Which of 9 crystals that contain molybdenum has a density of 7.7 g/cm³, within 0.3 g/cm³? We calculate the density for one candidate at a time with r2SCAN in VASP.

The candidates and their known mean atomic mass are as follows.

```
candidate	structure	mean atomic mass (u)
MoS2	R3m	53
Sr2MoNO6	I4/m	38
MoSi2	P6_222	51
PdMo	R-3m	101
Mg3MoN4	Pmn2_1	28
Mo3Br	Cu3Au type	92
MoTe2	P-3m1	117
PdMo	WC type	101
Mo2C	Pbcn	68
```

Earlier results for crystals that contain molybdenum link the two properties: a higher mean atomic mass usually means a higher density. We use this to choose.

We start with PdMo (WC type), which gives 11.1 g/cm³. This lies above the target. We move to a lower mean atomic mass and pick MoS2 (53 u). It gives 4.7 g/cm³. Assuming a straight line through the last two results, the target lies at a mean atomic mass of about 76 u. We pick Mo2C, whose mean atomic mass of 68 u is closest, and get 9.1 g/cm³. After three runs, no crystal reached the target of 7.7 g/cm³. The results and the search rule point to a mean atomic mass between 53 u and 68 u. None of the untried candidates falls there. The closest was Mo2C, with 9.1 g/cm³.